## Mean nearest-neighbour distance of GaIn5Se6 (single layer) as a function of share of Se replaced by Te

The task for GaIn5Se6 (single layer) is to find the share of Se replaced by Te that brings its mean nearest-neighbour distance to 2.642 Å, within 0.009 Å, using AM05 calculations in SIESTA. Of all possible settings, only 0, 33.3, 66.7, 83.3 and 100 % can be used in a run.

First run at 83.3 %: 2.743 Å. Above target so far. To find out which way to go, the next run is at 100 % and gives 2.766 Å. Drawing a straight line through the two latest results puts the target at about 10 %, so 0 % is used as the nearest available setting. Result: 2.617 Å. Between 0 % and 83.3 % the value must cross the target. A run at 66.7 %, in that interval, gives 2.703 Å. Fitting a straight line to the last pair of runs points to about 19 %. At 33.3 %, the nearest setting on offer, the result is 2.663 Å. No setting meets the tolerance. 0 % and 33.3 % are neighbours and bracket 2.642 Å, yet both miss. The nearer one is 33.3 %, with 2.663 Å. Linear interpolation puts the target at roughly 18 %.

Runs so far, in chronological order:

| share replaced (%) | mean nearest-neighbour distance (Å) |
|---|---|
| 83.3 | 2.743 |
| 100 | 2.766 |
| 0 | 2.617 |
| 66.7 | 2.703 |
| 33.3 | 2.663 |